### Screening crystals that contain molybdenum for a target density

This search covers 17 crystals that contain molybdenum. The target density is 15.870 g/cm³, within 0.300 g/cm³. Candidates are calculated one after the other with PBEsol in the unnamed code. Each candidate's mean atomic mass is already available:

```
candidate	mean atomic mass (u)
WMoSiC (P3m1)	80
Pd6MoSi6 (P6/mmm)	69
TiMo3C3N (P3m1)	48
Ta4WMo5 (P4/mmm)	139
AgIrWMo (Pmm2)	145
Ti2WMoSi4 (Pmm2)	61
CrMo3N4 (P-3m1)	49
Nb3Al2Mo3 (R32)	78
Ga3Mo2 (P4/m)	80
TaWMo2N4 (Amm2)	77
WMoSiGe3 (Amm2)	88
ZnMoN2 (P3m1)	47
Nb5Mo3 (P4/mmm)	94
Ta3MoC4 (Pmmm)	86
ZrMoN2 (P4/nmm)	54
FeMoSi2 (P2_1)	52
TiMoC2 (P3m1)	42
```

For crystals that contain molybdenum, earlier results link mean atomic mass and density. A higher mean atomic mass mostly comes with a higher density. The choice below follows this.

Start with Nb5Mo3. The run gives 9.416 g/cm³. The result is too low. Next is a crystal with a higher mean atomic mass: AgIrWMo, with 145 u. It gives 15.964 g/cm³. This is the crystal we were looking for. No further candidate is needed.